# Locating the biaxial strain in the (001) plane at which LaFe4P12 (Im-3) attains a prescribed in-plane stress

We ask what biaxial strain in the (001) plane brings the in-plane stress of LaFe4P12 (Im-3) to 2.9 GPa, allowing a deviation of 0.4 GPa. The answer is sought through calculations with PBEsol in VASP 6.6.1. The search is confined to the settings -1, -0.5, +0.5 and +1 %, since these are the only ones at which a run can be made.

At −0.5 %, the starting point, the result is −2.1 GPa. It is known that more stretching needs more tensile stress. With the current value too low, this fixes the side on which the search must continue, and the run with +0.5 % returned 1.9 GPa. The last step went the right way but not far enough, so the next run goes further, to +1 %. It gives 3.8 GPa. The search therefore stops here. The target value 2.9 GPa lies between the results for the adjacent settings +0.5 % and +1 %, but both miss it by more than the tolerance allows. The better of the two is +1 %, with 3.8 GPa, while a straight line through both results meets the target at approximately +0.76 %.